### Tuning the volume per atom of Ca2Ge (antifluorite) by biaxial strain in the (001) plane

To find the biaxial strain in the (001) plane that gives Ca2Ge (antifluorite) a volume per atom of 32.42 Å³ (within 0.20 Å³), we ran a series of PBE calculations in VASP. Keep in mind that the calculations are available at 0, +1.5, +3 and +4.5 % and at no other settings.

At 0 %, the result is 31.22 Å³. At this point the result is too low. It is known that stretching a crystal usually gives it more volume. Following that, the next run uses +1.5 %, and the value there is 32.02 Å³. Since the last step moved toward the target without reaching it, we go further, to +4.5 %, and obtain 33.69 Å³. With the target bracketed by +1.5 % and +4.5 %, we choose +3 % in between. This gives 32.84 Å³. Neither +1.5 % nor +3 % gives a result within the tolerance, although the target of 32.42 Å³ falls between them and no setting lies in between. The nearer one is +1.5 %, with 32.02 Å³. Linear interpolation suggests the target would be reached at about +2.2 %.